### Crystals of space group P6_3/mmc: search by formation energy

This search goes through 8 crystals of space group P6_3/mmc until one reaches a formation energy of -2.514 eV/atom within 0.090 eV/atom. Calculations use PBE+U in VASP, one candidate at a time.

The candidates and their known mean atomic masses are listed here.

| candidate | mean atomic mass (u) |
|---|---|
| Cs2KNi2F9 | 42.4 |
| K3FeSi2O7 | 26.3 |
| Cs2KCo2F9 | 42.4 |
| MnAlCu2O5 | 32.1 |
| InFeCo2O5 | 40.9 |
| Eu10Hg3Ru | 158.7 |
| Rb3Mg2FeF9 | 35.5 |
| EuNi9As5 | 70.3 |

Among crystals of space group P6_3/mmc, a higher mean atomic mass has mostly gone with a higher formation energy in earlier results. The search uses this to pick candidates.

The search begins with MnAlCu2O5, whose formation energy is -1.803 eV/atom.

Above the target, so the search turns to a lower mean atomic mass. K3FeSi2O7, at 26.3 u, yields -2.562 eV/atom.

With this result, the sought crystal is found and the search is complete.